Calculations with MACE-MPA-0 in MACE are used to find the biaxial strain in the (11-20) plane at which the volume per atom of AlBP2 (R3m) is 15.87 Å³, within 0.01 Å³. Within the present scheme, calculations are possible exclusively at -1.5, -1, -0.5 and 0 %.

A first calculation at 0 % gives 16.06 Å³. The current value is too high. It is known that stretching a crystal usually gives it more volume. The search therefore moves to -1 %, which yields 15.87 Å³. With this result inside the tolerance, the search ends.